Tuning the volume per atom of Zr2TiPtSi4 (Pm) by biaxial strain in the (001) plane

For Zr2TiPtSi4 (Pm), the question was at which biaxial strain in the (001) plane its volume per atom would equal 16.76 Å³, to within 0.01 Å³. Runs with r2SCAN in GPAW were made to answer it. Only the settings -1, 0, +1 and +2 % were available for the runs.

The search began at 0 %, which gave 16.89 Å³. Because stretching a crystal usually gives it more volume, and the value obtained so far was too high, the appropriate next setting was −1 %. It gave 16.76 Å³. That value was close enough to 16.76 Å³, and no further runs were made. In total the search took two runs.